Using r2SCAN+D3(BJ)-ATM in the unnamed plane-wave code, calculate the ionisation energy of 10 films that contain oxygen one by one until one comes to 5.3 eV within 0.1 eV.

Earlier calculations already give the mean nearest-neighbour distance of every candidate. Listed below.

| candidate | crystal structure | film | mean nearest-neighbour distance (Å) |
|---|---|---|---|
| HfO2(100) | P4_2/nmc | 9.0 Å | 2.050 |
| Na2LiRh3O6(010) | C2/m | 14.1 Å | 2.076 |
| ZrO2(110) | P2_1/c | 3.6 Å | 1.983 |
| ZrSO(101) | P4/nmm | 9.3 Å | 2.270 |
| GeO2(110) | rutile | 12.5 Å | 1.837 |
| Sr2ZrTiO6(100) | I4/m | 5.6 Å | 2.009 |
| BaZrO3(100) | I4/mcm | 6.0 Å | 2.118 |
| Ca2Ge3O8(110) | C2/m | 15.4 Å | 1.891 |
| Y2O3(11-20) | P-3m1 | 7.3 Å | 2.166 |
| MoO2(111) | fluorite | 8.5 Å | 2.101 |

For films that contain oxygen, a larger mean nearest-neighbour distance has mostly gone with a lower ionisation energy in earlier results. This guides the choice here.

For BaZrO3(100), taken first, the calculated ionisation energy is 4.9 eV.

Result below target. Next candidate Na2LiRh3O6(010), whose mean nearest-neighbour distance of 2.076 Å is smaller. It gives 3.6 eV.

The result for Na2LiRh3O6(010) moved away from the target, against the rule of thumb, so mean nearest-neighbour distance is not all that counts. Carrying on. Since the last result is too low, tried Ca2Ge3O8(110) (a smaller mean nearest-neighbour distance, 1.891 Å) and got 7.0 eV.

From a linear estimate the target should lie at a mean nearest-neighbour distance of about 1.984 Å. The nearest candidate still untried is ZrO2(110), at 1.983 Å, which gives 6.7 eV.

The value is too high, so the next pick has a larger mean nearest-neighbour distance. HfO2(100), with 2.050 Å, gives 5.3 eV.

This is the crystal sought (target 5.3 eV). Search stopped after five runs.